# Looking through films that contain arsenic for a target work function

We look for a crystal among 11 films that contain arsenic whose work function is 3.93 eV, within 0.05 eV. The work function is calculated with PBEsol, using the unnamed plane-wave code, for one candidate after the other. The mean nearest-neighbour distance of each candidate is known from earlier calculations and is listed below.

| candidate | crystal structure | film | mean nearest-neighbour distance (Å) |
|---|---|---|---|
| BaCo2As2(101) | I4/mmm | 7.3 Å | 2.4496 |
| GaAl3As4(11-20) | P-3m1 | 9.3 Å | 2.4621 |
| NbSiAs(100) | – | 10 Å, As at the surface | 2.5645 |
| Ta2As3P(010) | Cm | 8.3 Å | 2.5208 |
| ZrPd7As2(100) | I4/mmm | 4.0 Å | 2.5067 |
| La5As4P(010) | Immm | 6.1 Å | 2.9262 |
| NiRhAs(100) | P4/nmm | 12.4 Å | 2.3455 |
| TiAs(11-20) | P6_3/mmc | 7.2 Å | 2.4692 |
| In5As3N2(110) | – | 11 Å, N at the surface | 2.3673 |
| LaMnAs(100) | P4/nmm | 10.0 Å | 2.5311 |
| Sc5As4Se(110) | I4/m | 18.1 Å | 2.6266 |

We can narrow the search with a trend seen in earlier results for films that contain arsenic: those with a larger mean nearest-neighbour distance mostly have a smaller work function.

1. First, we calculate ZrPd7As2(100). The result is 4.66 eV.
2. The value lies above the target. We therefore choose a crystal with a larger mean nearest-neighbour distance, namely Sc5As4Se(110) (2.6266 Å), which gives 3.90 eV.

With a result this close to 3.93 eV, this crystal is the answer, found after two runs.